## Finding a crystal with a set elastic constant C44 among crystals that contain palladium

Runs with MACE-MPA-0 in MACE 0.3.16 are used to find a crystal with an elastic constant C44 of 104 GPa, within 4 GPa. There are 14 crystals that contain palladium to choose from, and they are calculated one at a time.

The table shows the formation energy for each candidate. These values were obtained in earlier calculations.

\begin{tabular}{lrr}
\hline
candidate & structure & formation energy (eV/atom) \\
\hline
PdIr & P4/mmm & 0.20 \\
Fe2CoNi4Pd & P4/mmm & -0.05 \\
Cu3Pd & Cu3Au type & -0.11 \\
In2Ni3Pd & P-6m2 & -0.11 \\
PdRuGe & P6\_3/mmc & -0.13 \\
Fe7CoNi5Pd & P4mm & -0.02 \\
CoPdSiGe & P4mm & -0.28 \\
Fe12PdPt3 & I4/mmm & -0.04 \\
Ag3Pd3Sn2 & P-6m2 & -0.25 \\
Au2PdSn & Heusler & -0.15 \\
MnFe2Pd & P-6m2 & 0.11 \\
Mg2InPd & F-43m & -0.36 \\
FeNi5PdRe & P4/mmm & 0.03 \\
ZnCd2Ag4Pd & R-3m & -0.09 \\
\hline
\end{tabular}

The choice of candidates is guided by earlier results. For crystals that contain palladium, those with a higher formation energy mostly have a higher elastic constant C44.

1. Candidate 1 is FeNi5PdRe, with an elastic constant C44 of 115 GPa.
2. The result is too high. So the search turns to a lower formation energy. The choice is Fe7CoNi5Pd, at -0.02 eV/atom. Its result is 104 GPa.

This is within the tolerance. This crystal is the one sought.